This search seeks the strain along [001] under uniaxial stress for which the mean nearest-neighbour distance of ZrNF (half-Heusler) equals 2.2522 Å within 0.0005 Å. All runs are PET-OMat-S calculations in UPET. Only the settings -1, -0.5, 0, +0.5 and +1 % are available for calculation.

Starting at 0 %, the result is 2.2544 Å. The search has so far given a value that is too high. We used the fact that stretching a crystal usually moves its atoms apart to choose the next setting. That setting is -1 %. The result is 2.2497 Å.

A straight line through the last two runs reaches the target at about -0.47 %. The nearest available setting is -0.5 %, which gives 2.2521 Å. This is within the tolerance. The search is complete.

The runs described above are summarized below in the order in which they were performed.

```
strain (%)	mean nearest-neighbour distance (Å)
0	2.2544
-1	2.2497
-0.5	2.2521
```